Using PBEsol in VASP, runs at several settings of the pressure are made until the density of Ta3Nb4N7 (C2/m) lies within 0.010 g/cm³ of 11.489 g/cm³. Calculations are available only at 0, 1.5, 3 and 6 GPa.

The first run, at 0 GPa, gives 11.420 g/cm³. The value so far is too low. Since pressure raises the density, the next setting is 1.5 GPa, which gives 11.470 g/cm³. The value moved toward the target without reaching it. A run further on, at 3 GPa, gives 11.519 g/cm³. Between the adjacent settings 1.5 GPa and 3 GPa the result crosses 11.489 g/cm³, but neither run is within the tolerance. Of the two, 1.5 GPa comes closest with 11.470 g/cm³. Interpolating linearly, the target would be reached near 2.1 GPa.

The following table collects every run described above, ordered as they were carried out.

| pressure (GPa) | density (g/cm³) |
|---|---|
| 0 | 11.420 |
| 1.5 | 11.470 |
| 3 | 11.519 |